We have 15 crystals of space group P4mm and want the one whose density is 5.839 g/cm³, give or take 0.400 g/cm³. Each candidate is calculated separately with PET-OMat-S in UPET 0.3.1.

For each candidate the mean atomic mass is already available:

| candidate | mean atomic mass (u) |
|---|---|
| MgZn2SbP | 61.56 |
| Fe2CoNi2Pt5 | 126.34 |
| NbAlCoRu | 69.97 |
| Mn3Cd2Ni3C2 | 58.97 |
| Al3FeNi3Ag | 52.59 |
| BaTiO3 | 46.64 |
| Ru4SbP | 92.84 |
| CoNi2Cu4Pt | 78.20 |
| NbReW2 | 161.70 |
| YScAl2N4 | 30.48 |
| Al3AgPtRh | 81.13 |
| SrTi2PbO6 | 48.65 |
| Al3NiAgIr | 73.29 |
| TiGeO3 | 33.70 |
| Ga2Fe3Co3C | 55.09 |

Looking at earlier results for crystals of space group P4mm, the ones with a higher mean atomic mass mostly show a higher density, so the mean atomic mass serves as a guide in the choice.

1. For CoNi2Cu4Pt, the first one tried, the density is 10.899 g/cm³.
2. That is too high, so the next candidate should have a lower mean atomic mass: YScAl2N4, with 30.48 u. It gives 4.514 g/cm³.
3. Drawing a straight line through the last two points, the target sits near a mean atomic mass of 40.38 u. The closest remaining crystal is BaTiO3, at 46.64 u, which gives 5.724 g/cm³.

So this crystal is the one, found after three runs.